The question is which of 11 crystals that contain gallium has a band gap of 2.269 eV, within 0.100 eV. We calculate the band gap for one candidate at a time, with r2SCAN in the unnamed code.

The following table gives, for each candidate, the mean nearest-neighbour distance as found in earlier calculations.

| candidate | structure | mean nearest-neighbour distance (Å) |
|---|---|---|
| AlGa6InN8 | Pm | 1.940 |
| YAl2GaN4 | I4/mmm | 2.032 |
| LiGaSe2 | I-42d | 2.447 |
| Zn3Ga3SbAs2S3 | Cm | 2.392 |
| GaInAs2 | R-3m | 2.717 |
| AlGaRu2 | P4/mmm | 2.589 |
| Ga2SbAs | P-4m2 | 2.529 |
| AlGaInAs3 | C222_1 | 2.493 |
| MgAlGaSe4 | I-4 | 2.429 |
| Na2Ga | I4/mcm | 3.015 |
| GaIn3P4 | Cmmm | 2.663 |

To guide the choice, we rely on a trend seen in earlier results for crystals that contain gallium: where the mean nearest-neighbour distance is larger, the band gap is mostly smaller. The first candidate is GaInAs2. Its band gap comes out as 0.000 eV. That is too low, so a crystal with a smaller mean nearest-neighbour distance is next: YAl2GaN4, with a mean nearest-neighbour distance of 2.032 Å. It gives 2.292 eV. The search is complete: this is the crystal we were after, found after two runs.